We want to find the strain along [1-100] under uniaxial stress at which the volume per atom of KLiBi2O6 (R32) comes to 13.53 Å³, to within 0.01 Å³, and use PBEsol calculations in VASP for this purpose. It is worth keeping in mind that the runs are limited to a fixed set of settings, namely -3, -2, -1 and 0 %.

We start at 0 % and obtain 13.59 Å³. Our current result is too high. We know from physics that stretching a crystal usually gives it more volume. This points to -2 % as the next setting, and the calculation gives 13.47 Å³. A straight line through the last two runs reaches the target at about -1.0 %. The nearest setting available is -1 %, which gives 13.53 Å³. This result is close enough to the target of 13.53 Å³, and the search stops after three runs.